The question is which biaxial strain in the (001) plane gives MgO (rock salt) a volume per atom of 9.82 Å³, with a tolerance of 0.01 Å³. Runs with SevenNet-0 in SevenNet 0.13.0 settle it. We can run the calculation only at 0, +0.8, +1.6 and +2.4 %.

We start the search at 0 %, which gives 9.63 Å³.

The value so far is too low. Since stretching a crystal usually gives it more volume, the next run moves to +0.8 %, which gives 9.73 Å³.

A straight line through the two latest runs meets the target near +1.52 %. The closest setting on offer is +1.6 %. It returns 9.83 Å³.

This meets the target 9.82 Å³ within the tolerance and ends the search after three runs.